## Setting the transverse strain of Si4GeSnN8 (Pm) with the strain along [100] under uniaxial stress: a worked example

We want the transverse strain of Si4GeSnN8 (Pm) to equal 0.251 %, within 0.020 %. The setting we vary is the strain along [100] under uniaxial stress. Each run is an r2SCAN calculation in VASP. Keep in mind that only a few settings are available. They are -1, -0.5, +0.5 and +1 %.

The first run is at +1 %. It gives -0.245 %. The current value is too low. Here the physics helps, since a crystal that is stretched in one direction usually shrinks across it. The next setting is therefore -0.5 %. It gives 0.128 %. A straight line through the two latest points crosses the target at roughly -0.99 %. So we go to -1 %, the nearest setting. This gives 0.251 %. That is what we wanted. The target of 0.251 % is reached within the tolerance, and the search ends after three runs.